This memo records a search for the strain along [110] under uniaxial stress at which SiO2 (rutile) has a band gap of 5.462 eV, within 0.020 eV, using LDA in VASP. Only the settings -2, -1, 0, +1 and +2 % can be run.

Starting at -1 %, the calculation gives 5.761 eV. The result is above the target. A second run at -2 % is needed to see which way to go, and it gives 5.820 eV. Reversing direction, the run at 0 % gives 5.673 eV. The last two runs, joined by a straight line, give an estimate of about +2.9 %. The next run is at +2 %, the nearest setting available, and gives 5.470 eV. This satisfies the tolerance, so no further runs are needed. Total: four runs.